At which biaxial strain in the (0001) plane does the minimum direct gap of ZrHf2S6 (R-3) reach 2.196 eV, to within 0.020 eV? Calculations with G0W0@PBE in VASP can answer that. Structural relaxation was done beforehand, with PBE+D3(BJ). Not every setting is open to calculation. Runs can be carried out at -1, 0, +1 and +2 % only.

The search opens at +2 %, with a result of 2.519 eV.

With the first run at a limit of the range and its value too high, the remaining candidates all lie on one side. Trying 0 % next gives 2.281 eV.

A linear estimate puts the target at about -0.7 %. With -1 % as the closest available setting, the calculation returns 2.203 eV.

Close enough: the search is complete.